There are 14 crystals of space group P-6m2. We need one with a maximum zone-centre phonon frequency without LO shift of 725 cm⁻¹ within 20 cm⁻¹. Each candidate is run separately with PBEsol in VASP. The candidates and their bulk modulus, as found in earlier calculations, are as follows.

\begin{tabular}{lr}
\hline
candidate & bulk modulus (GPa) \\
\hline
ZrHf5 & 111.20 \\
Co2CuAg & 171.21 \\
NiRu3 & 306.99 \\
Al2NiCu & 136.67 \\
AlGaIn2O6 & 191.68 \\
Ti4AlSiN2 & 177.92 \\
TaW2C3 & 376.84 \\
GaInBi2O6 & 148.35 \\
RbGe2AsBr2 & 36.14 \\
SrLiAs & 40.89 \\
HfTaAlC & 177.51 \\
Tl3IBr2 & 20.00 \\
TiCo6W & 277.19 \\
Na6BiP & 21.71 \\
\hline
\end{tabular}

Guide for the choice: among crystals of space group P-6m2, a higher bulk modulus has mostly come with a higher maximum zone-centre phonon frequency without LO shift in earlier results.

1. The first run is on Ti4AlSiN2. It gives 612 cm⁻¹.
2. The result is below target. We move to a higher bulk modulus and pick AlGaIn2O6 (191.68 GPa). Result: 717 cm⁻¹.

That matches the target of 725 cm⁻¹. This is the crystal sought.